**Searching films with (11-20) faces for a target surface energy**

The task is to find which of 15 films with (11-20) faces has a surface energy of 0.555 J/m², within 0.080 J/m². The surface energy is computed with PET-OMat-S in UPET, one candidate at a time.

From earlier calculations, the mean nearest-neighbour distance of each candidate is already known:

| candidate | crystal structure | film | mean nearest-neighbour distance (Å) |
|---|---|---|---|
| AlCo(11-20) | R-3m | 8.0 Å | 2.4407 |
| YCd2(11-20) | P6/mmm | 9.9 Å | 3.0240 |
| AlGa4P5(11-20) | R3m | 5.8 Å | 2.3565 |
| PdRuSi4(11-20) | R-3m | 4.0 Å | 2.4059 |
| Zr2FeRuSe2(11-20) | R3m | 6.3 Å | 2.4822 |
| NaAgBrCl(11-20) | R3m | 6.2 Å | 2.6233 |
| Li4AlCu2Ag(11-20) | R-3m | 4.2 Å | 2.5206 |
| ZrWC2(11-20) | P-6m2 | 6.2 Å | 2.0919 |
| Zn3Hg2S5(11-20) | R3m | 5.9 Å | 2.3553 |
| CrAuS2(11-20) | R-3m | 7.1 Å | 2.3047 |
| TaNbC2(11-20) | P-6m2 | 9.1 Å | 2.1668 |
| ScGaInN3(11-20) | P3m1 | 6.3 Å | 2.0373 |
| InN(11-20) | wurtzite | 7.1 Å | 2.1239 |
| Na3I2Br(11-20) | P-6m2 | 6.5 Å | 2.9868 |
| Co2NiSiGe(11-20) | P-6m2 | 3.8 Å | 2.3136 |

We rely on a trend seen earlier for films with (11-20) faces: where the mean nearest-neighbour distance is larger, the surface energy is mostly lower. This helps decide which candidate comes next.

1. We start with ScGaInN3(11-20). It gives 1.493 J/m².
2. Too high. We move to a crystal with a larger mean nearest-neighbour distance, namely AlGa4P5(11-20) (2.3565 Å), which gives 0.817 J/m².
3. A straight line through the last two results suggests a mean nearest-neighbour distance near 2.4802 Å. Zr2FeRuSe2(11-20), at 2.4822 Å, is the nearest remaining candidate and yields 1.075 J/m².
4. Zr2FeRuSe2(11-20) went the wrong way, contrary to the rule of thumb. Clearly the mean nearest-neighbour distance does not decide everything here, and we carry on. To bring the value down toward the target, we try a larger mean nearest-neighbour distance. NaAgBrCl(11-20), at 2.6233 Å, gives 0.190 J/m².
5. According to a straight line through the two most recent results, the target corresponds to a mean nearest-neighbour distance of about 2.5651 Å. The candidate closest to this value is Li4AlCu2Ag(11-20), with 2.5206 Å, and it produces 0.528 J/m².

This crystal falls within the tolerance of the target, so the search ends with it.